Our question is at what pressure the band gap of K2SeBr6 (Fm-3m) reaches 1.700 eV, allowing a tolerance of 0.010 eV. To answer it, we run calculations with r2SCAN in VASP 6.6.1. Only 0, 1, 2 and 3 GPa are available as settings for the runs, and any answer must be chosen from among them.

The first run is made at 0 GPa and gives a value of 1.868 eV. Since the first run sat at the edge of the available settings and its value was too high, all remaining candidates lie on one side. Of these, 1 GPa comes next, and it gives 1.770 eV. Using a straight line through the last two points, we estimate that the target lies at about 1.7 GPa. The run at 2 GPa, the nearest available setting, yields 1.695 eV. The result lies within the tolerance, which means the search is finished. Reaching 1.700 eV took three runs.